The search covers 10 crystals that contain lithium and stops at one whose volume per atom is 17.78 Å³, within 0.60 Å³. Calculations use PET-MAD-S 1.6 in UPET 0.3.1, one candidate per run.

The known mean atomic mass of the candidates is as follows.

```
candidate,structure,mean atomic mass (u)
Li2MgPb,Heusler,61.35
LiGaTe2,I-42d,82.97
Cs4LiAgBi2,Amm2,133.05
Li5AgCl6,P-3m1,29.61
Li3Ag2F5,Immm,33.16
LiLaHf3PbO9,P3m1,68.83
Li6AsP,P-6m2,18.44
Li3Cd,Fm-3m,33.31
LiIn2Rh,Heusler,84.87
Li2HfWSe6,R3,85.00
```

Earlier results for crystals that contain lithium show that those with a higher mean atomic mass mostly have a larger volume per atom. The search uses this to choose the next candidate.

The search starts with Li3Ag2F5, which gives 10.57 Å³. Too low. The next candidate, Li2MgPb, has a higher mean atomic mass of 61.35 u and gives 19.35 Å³. The result lies above the target. Next is Li3Cd, whose mean atomic mass of 33.31 u is lower, and the calculation gives 17.84 Å³. At 17.84 Å³, Li3Cd meets the target of 17.78 Å³. In total, three runs were needed.